### Tuning the volume per atom of MgTi2O5 (Cmcm) by biaxial strain in the (100) plane

Search for the biaxial strain in the (100) plane that brings the volume per atom of MgTi2O5 (Cmcm) to 11.186 Å³, within 0.030 Å³, using PBEsol calculations in Quantum ESPRESSO. Only -2, -1, 0, +1 and +2 % can be run, and nothing else is available.

Starting at 0 % gives 11.313 Å³.

As the value is too high and stretching a crystal usually gives it more volume, the search moves to −2 %. This gives 11.045 Å³.

Drawing a straight line through the last two points puts the target near −0.9 %. The closest setting on offer is −1 %. Result: 11.179 Å³.

This is close enough to 11.186 Å³, so the search ends here, after three runs.